The task is to find which of 10 crystals of space group P4/mmm that contain nickel has a maximum zone-centre phonon frequency without LO shift of 232.0 cm⁻¹, within 6.0 cm⁻¹. The maximum zone-centre phonon frequency without LO shift is calculated for one candidate at a time with PET-OMat-S in UPET 0.3.1. Earlier calculations give the mean nearest-neighbour distance of each candidate, listed in the table below.

<table>
<tr><th>candidate</th><th>mean nearest-neighbour distance (Å)</th></tr>
<tr><td>V2GaNiN</td><td>2.1026</td></tr>
<tr><td>Mn3FeNi4</td><td>2.5141</td></tr>
<tr><td>MnNi5Pt6</td><td>2.6315</td></tr>
<tr><td>NbInNi2</td><td>2.6677</td></tr>
<tr><td>Al4Ni3Rh</td><td>2.5093</td></tr>
<tr><td>Ni3PtGe4</td><td>2.5977</td></tr>
<tr><td>Al4Co4NiRu</td><td>2.4812</td></tr>
<tr><td>Fe5Co4Ni</td><td>2.4575</td></tr>
<tr><td>Co2NiRu</td><td>2.5057</td></tr>
<tr><td>MnFeNi5Pd</td><td>2.5004</td></tr>
</table>

The search is guided by a trend seen in earlier results for crystals of space group P4/mmm that contain nickel. Those with a larger mean nearest-neighbour distance mostly have a lower maximum zone-centre phonon frequency without LO shift.

The search begins with Al4Ni3Rh, whose maximum zone-centre phonon frequency without LO shift is 386.4 cm⁻¹. That is too high, so the next candidate has a larger mean nearest-neighbour distance: NbInNi2, with 2.6677 Å. It gives 229.7 cm⁻¹. This crystal therefore meets the target of 232.0 cm⁻¹, and the search is complete after two runs.